### A target lattice parameter a among crystals of space group Pc that contain nitrogen

Among 11 crystals of space group Pc that contain nitrogen, which one has a lattice parameter a of 5.0803 Å? The tolerance is 0.0400 Å. Candidates are calculated one after another with MACE-MPA-0 in MACE. Below, the candidates are listed with their known mean atomic mass.

| candidate | mean atomic mass (u) |
|---|---|
| MgZnSi2N4 | 25.24 |
| Zn2SiGeN4 | 35.94 |
| Mg2GeSnN4 | 37.00 |
| AlGa2InAs2N2 | 57.39 |
| Ta2Nb4C3N3 | 67.63 |
| Zn2SiSnN4 | 41.70 |
| Li2GeSnN2O2 | 33.15 |
| Cd2SiSnN4 | 53.46 |
| Mg2SiGeN4 | 25.67 |
| GaInAsN | 68.37 |
| Mg2SiSnN4 | 31.43 |

Among crystals of space group Pc that contain nitrogen, a higher mean atomic mass mostly goes with a larger lattice parameter a. The search uses this rule to choose the next candidate.

1. We start with Zn2SiSnN4. The calculation gives 5.3292 Å.
2. The value is above the target. The next candidate needs a lower mean atomic mass. Mg2SiSnN4 has 31.43 u and gives 5.3096 Å.
3. The target is lower than this result. A candidate with a lower mean atomic mass is therefore chosen. MgZnSi2N4, at 25.24 u, gives 5.0532 Å.

This crystal meets the requirement. The search ends after three runs.